The task is to pick out, from 11 crystals that contain palladium, a crystal whose maximum zone-centre phonon frequency without LO shift is 230.6 cm⁻¹ within 9.0 cm⁻¹. Candidates are run one after another with PET-OMat-S in UPET.

The candidates and their mean nearest-neighbour distances, known from earlier runs:

```
candidate,structure,mean nearest-neighbour distance (Å)
ZrPdGe2,Pmc2_1,2.6223
Co2PdPt3Si3,Amm2,2.3903
TiCoPd3Si10,R3m,2.4357
Fe5Co2PdPt2,P4/mmm,2.5697
AlFeNi3Pd3,P-4m2,2.6018
HfZnPd6,P4/mmm,2.7719
Ba2Pd4Bi3P,P4mm,2.8421
LiPdPt6,P4/mmm,2.7361
MnPd6O8,Fm-3m,2.1268
PdIr4Si,P-6m2,2.5535
Au3Pd3Sn2,Amm2,2.8367
```

Past results for crystals that contain palladium: where the mean nearest-neighbour distance is larger, the maximum zone-centre phonon frequency without LO shift is mostly lower. Choosing candidates on that basis.

Started with PdIr4Si. Its maximum zone-centre phonon frequency without LO shift comes out at 263.9 cm⁻¹. Too high, so next a crystal with a larger mean nearest-neighbour distance: ZrPdGe2 (mean nearest-neighbour distance 2.6223 Å), which gives 228.8 cm⁻¹. Match found: this is the crystal that was looked for. Search closed.